Among 9 crystals of space group R-3m, the aim is to find one whose elastic constant C12 is 58.20 GPa, within 3.00 GPa. Each candidate is calculated in turn with MACE-MPA-0 using MACE 0.3.16. The table below lists the volume per atom of every candidate, taken from earlier calculations.

```
candidate   volume per atom (Å³)
Ca3Zn2O5                    12.4
Sc5Ga2N7                    10.9
Si3Sn                       23.8
Sc5Al2N7                    10.6
In2TeS                      27.1
Sc5In2N7                    11.9
Mg3ZnGe2O8                  10.6
BaMgC2O6                    12.8
Fe3Ni2                      11.7
```

Earlier results for crystals of space group R-3m show that those with a larger volume per atom mostly have a lower elastic constant C12. This guides the choice of the next candidate.

The first candidate is Fe3Ni2, with an elastic constant C12 of 142.52 GPa. Since the value is too high, the search turns to a larger volume per atom, choosing Si3Sn (23.8 Å³). It gives 60.27 GPa. With this result the target is met, and the search among the crystals is complete.